**Finding the biaxial strain in the (001) plane that gives MnNiP2S6 (C2) the wanted density**

For MnNiP2S6 (C2), the task is to tune the biaxial strain in the (001) plane until the density is 3.130 g/cm³ to within 0.010 g/cm³. The calculations were done with rev-vdW-DF2 in VASP 6.6.1. We can only run at -2.4, -1.2, 0, +1.2 and +2.4 %, which means the closest match among those is the best we can report.

The first setting tried is 0 %, which gives 3.220 g/cm³.

The current value is too high, and stretching a crystal usually lowers its density. That makes +2.4 % the sensible next step. It gave 3.103 g/cm³.

With the target bracketed by 0 % and +2.4 %, the next setting is +1.2 %, between them. That gives 3.160 g/cm³.

So the search ends without a match. The results for +1.2 % and +2.4 % bracket 3.130 g/cm³, but both are outside the tolerance. The nearest is +2.4 % at 3.103 g/cm³, and a linear interpolation suggests the target would be reached at about +1.8 %.